This entry searches 9 crystals that contain lead for a maximum zone-centre phonon frequency without LO shift of 101.81 cm⁻¹ within 20.00 cm⁻¹. Each candidate is calculated in turn with PBEsol in the unnamed plane-wave code.

Earlier calculations provide the bulk modulus for all candidates, as shown here.

<table>
<tr><th>candidate</th><th>structure</th><th>bulk modulus (GPa)</th></tr>
<tr><td>Si3Ge4Pb</td><td>R3m</td><td>64</td></tr>
<tr><td>Ba3LaPb2</td><td>Immm</td><td>25</td></tr>
<tr><td>Ba2ZrPbO6</td><td>Fm-3m</td><td>142</td></tr>
<tr><td>SiGePb2O8</td><td>Cmm2</td><td>178</td></tr>
<tr><td>ZrGePb2O6</td><td>Amm2</td><td>103</td></tr>
<tr><td>SiPbC2</td><td>P3m1</td><td>145</td></tr>
<tr><td>Ca3PbF8</td><td>Pm-3m</td><td>83</td></tr>
<tr><td>SrHf2PbO6</td><td>P4/mmm</td><td>173</td></tr>
<tr><td>La2TiPbO6</td><td>R-3</td><td>103</td></tr>
</table>

In earlier results for crystals that contain lead, those whose bulk modulus is higher mostly have a higher maximum zone-centre phonon frequency without LO shift. The selection follows this rule, restricted to crystals that contain lead.

1. Starting with La2TiPbO6, the calculated maximum zone-centre phonon frequency without LO shift is 641.59 cm⁻¹.
2. Too high: the search moves to a lower bulk modulus, choosing Si3Ge4Pb (64 GPa). The result is 378.35 cm⁻¹.
3. This is too high, so a crystal with a lower bulk modulus is next: Ba3LaPb2, with 25 GPa. It gives 95.47 cm⁻¹.

The value lies within the tolerance, so this crystal is the answer to the search.